Using PBEsol in Quantum ESPRESSO, we calculate the transverse speed of sound of one candidate after another from 13 crystals that contain nitrogen until one comes within 0.10 km/s of 4.65 km/s. The mean atomic mass is already known for every candidate and is listed in the table below.

```
candidate	structure	mean atomic mass (u)
Y3GaN4	Cmmm	49
GaIn2N3	Immm	57
SrZrN2	R-3m	52
ZrHfCN	P4/mmm	74
Y2ScAlN4	R-3m	38
Al2PN	Pmc2_1	25
B4AsN3	P-43m	20
Sc3AlN4	Cmmm	27
B2PN	Pmc2_1	17
AlGa2PN2	I-4m2	38
TaV2N3	R32	54
Cr4CN3	Pm-3m	33
AlN	rock salt	20
```

Since earlier results for crystals that contain nitrogen show the transverse speed of sound mostly to be lower when the mean atomic mass is higher, the candidates are chosen with this in mind.

First, Y3GaN4 is calculated, giving 3.86 km/s.

That is too low, so the next candidate is a crystal with a lower mean atomic mass: Y2ScAlN4, whose mean atomic mass is 38 u. It gives 4.67 km/s.

The result fits the target, so this is the crystal in question. In all, two runs were made.